The task is to find one of 11 crystals that contain arsenic whose effective electron mass is 0.10 mₑ, within 0.02 mₑ. The effective electron mass is obtained from calculations with PBEsol in VASP 6.6.1, made for a single candidate at a time.

The table below gives the minimum direct gap of every candidate, taken from earlier calculations.

| candidate | structure | minimum direct gap (eV) |
|---|---|---|
| Al2GaSbAs2 | I-4m2 | 0.883 |
| Al3InSbAs3 | Cm | 0.847 |
| AlGaInAs3 | Imm2 | 0.450 |
| Al6AsP5 | C222 | 1.396 |
| AlGa2InAs4 | Pm | 0.457 |
| Al6SbAs5 | P31m | 1.304 |
| K5AuAs2 | P6_3/mmc | 0.433 |
| Ga5As3P2 | R3m | 0.829 |
| B2AsPO8 | I-4 | 4.838 |
| Al5Sb4As | R3m | 0.392 |
| InAsF4 | Cmmm | 1.457 |

Among crystals that contain arsenic, a larger minimum direct gap has mostly gone together with a larger effective electron mass in earlier results. The search makes use of this tendency. We begin with B2AsPO8, for which the calculation gives 1.01 mₑ. As the last result is too high, we move to Al3InSbAs3, whose minimum direct gap is smaller at 0.847 eV, and obtain 0.10 mₑ. This time the target is met: Al3InSbAs3 gives 0.10 mₑ, found after two runs.